Among 13 crystals of space group P-3m1, we look for one whose minimum direct gap comes to 4.09 eV, allowing 0.10 eV either way. We calculate the minimum direct gap with PBE in Quantum ESPRESSO, one crystal at a time. Before these calculations, the crystal structures had been relaxed with PBEsol.

The table below lists the mean atomic mass of each candidate, which is already known:

| candidate | mean atomic mass (u) |
|---|---|
| Ba3SrNb2O9 | 55.29 |
| Pb3Se2S | 135.27 |
| ScAl2BiO6 | 40.39 |
| Sc2InN3 | 41.13 |
| Ba3SrBi2O9 | 70.77 |
| ScAlN2 | 24.99 |
| Hf2TiO6 | 55.65 |
| CaZn2As2 | 64.14 |
| LiSbTe2 | 95.97 |
| Sc2GaN3 | 33.61 |
| LuGa2InO6 | 52.52 |
| LaIn2N3 | 68.43 |
| Al2GaN3 | 27.62 |

Earlier calculations on crystals of space group P-3m1 show a trend that guides our choice: crystals of this kind with a higher mean atomic mass mostly have a smaller minimum direct gap.

Our first choice is Ba3SrNb2O9, and the calculation gives 3.11 eV.

Too low, so next comes Al2GaN3 with a lower mean atomic mass of 27.62 u, giving 4.05 eV.

This matches the target of 4.09 eV, so this crystal is the one we were looking for. The search took two runs.